We search 13 crystals of four elements for one with a band gap of 0.540 eV, within 0.080 eV, computing candidates one by one with r2SCAN in GPAW 26.7.0. Below, each candidate is listed with its formation energy from earlier calculations.

| candidate | formation energy (eV/atom) |
|---|---|
| AlIn5As2P4 (Pmm2) | -0.4350 |
| Mg3HgTe2Se2 (Pmmm) | -0.8650 |
| GaCd2CuSe4 (I-42m) | -0.6471 |
| NaAlCd2Te4 (I-42m) | -0.6850 |
| Si3GeSnC (Cm) | 0.3882 |
| Ta2W4C3N3 (Cm) | -0.5746 |
| HfSi2SnC2 (Imm2) | -0.0028 |
| Al2Ga2InSb5 (Cm) | -0.2526 |
| MgSnTeSe (Ima2) | -0.6342 |
| Mg3Zn3Te5S (P3m1) | -0.8798 |
| Ge3Sb2Te3S3 (Cm) | -0.0913 |
| Zn2Si2GeO8 (C2/m) | -2.1612 |
| Al4Ir2Ru2Mo (P3m1) | -0.2022 |

Earlier results for crystals of four elements show that those with a higher formation energy mostly have a smaller band gap. This guides the choice of candidates.

1. A first run on Ge3Sb2Te3S3 yields 0.436 eV.
2. Since the result falls short, the next pick has a lower formation energy: Al4Ir2Ru2Mo at -0.2022 eV/atom, yielding 0.000 eV.
3. The rule of thumb fails for Al4Ir2Ru2Mo, whose result moved away from the target. Formation energy is not everything, so we keep going. With the result too low, we turn to Ta2W4C3N3, which has a lower formation energy (-0.5746 eV/atom). Result: 0.000 eV.
4. With the result too low, we turn to Mg3Zn3Te5S, which has a lower formation energy (-0.8798 eV/atom). Result: 1.891 eV.
5. A linear estimate based on the last two results gives a formation energy of about -0.6618 eV/atom. Of the remaining crystals, GaCd2CuSe4 is closest at -0.6471 eV/atom, and its result is 0.531 eV.

That matches the target of 0.540 eV, and the search among crystals stops here.